The search covers 12 crystals with the rock-salt structure. Sought: a bulk modulus of 145 GPa within 6 GPa, calculated with PBEsol in VASP, one candidate per run.

Known mean nearest-neighbour distance per candidate, taken from previous calculations:

```
candidate  mean nearest-neighbour distance (Å)
GaN                                      2.111
MgS                                      2.589
PdO                                      2.229
CrC                                      2.019
ScC                                      2.319
PtS                                      2.487
PtSb                                     2.734
GdAs                                     2.903
CoSe                                     2.422
PdTe                                     2.753
CsBr                                     3.600
ScAs                                     2.708
```

Among crystals with the rock-salt structure, those with a larger mean nearest-neighbour distance have mostly had a lower bulk modulus in earlier results. The choice follows this trend.

Run 1: ScC. Result 164 GPa.

The result is too high. The next candidate is CoSe, with a larger mean nearest-neighbour distance of 2.422 Å. It gives 147 GPa.

That matches the target within tolerance. The search ends with this crystal.